At which thickness of a film with (010) faces does Ga (Cmce) have a work function of 4.400 eV? A deviation of up to 0.020 eV is accepted. The search uses LDA calculations run in SIESTA. Before these calculations, all structures were relaxed with PBE. Runs are possible only at the following settings: 3.9, 7.7, 11.6 and 15.5 Å.

Run 1: 15.5 Å. Result: 4.632 eV. The first run used a setting at one end of the range. Its result was too high. Only settings on one side now remain. The next run uses 11.6 Å. It gives 4.489 eV. The result moved toward the target but did not reach it. So the search continues to 7.7 Å. It gives 4.410 eV. This matches the target of 4.400 eV closely enough. The search ends.